The goal is a crystal with a formation energy of -1.024 eV/atom, within 0.050 eV/atom, from a pool of 15 crystals that contain niobium. Calculations with PET-OMat-S, run in UPET 0.3.1, check the candidates one by one. The table shows the mean nearest-neighbour distance for every candidate, taken from earlier calculations.

```
candidate     structure  mean nearest-neighbour distance (Å)
Hf3Nb2WN6          Cmmm                                 2.21
NbNi6Mo          P2_1/m                                 2.50
Ti3NbSi4           Pmm2                                 2.66
NbCr2WN2         P4/nmm                                 2.07
Nb2SiC             R-3m                                 2.34
Ti2Nb4C3          P-3m1                                 2.17
HfNb6N7            R-3m                                 2.22
TaNbSb2As2           Cm                                 2.74
NbWMo2             C2/m                                 2.77
Sc2NbVGa4Sb4       C222                                 2.80
NbAlRu2         Heusler                                 2.68
Ti2NbN3           P-3m1                                 2.14
NbV2Zn             Ama2                                 2.51
Hf2TiNbSi4         Pmmm                                 2.63
NbP           rock salt                                 2.55
```

Earlier results for crystals that contain niobium show that those with a larger mean nearest-neighbour distance mostly have a higher formation energy. This guides the choice of the next candidate.

First up is Hf3Nb2WN6, which gives -1.189 eV/atom. The result is too low. Aiming higher, we pick a candidate with a larger mean nearest-neighbour distance, namely HfNb6N7 with 2.22 Å, and obtain -1.043 eV/atom. This crystal meets the target, and the search stops here.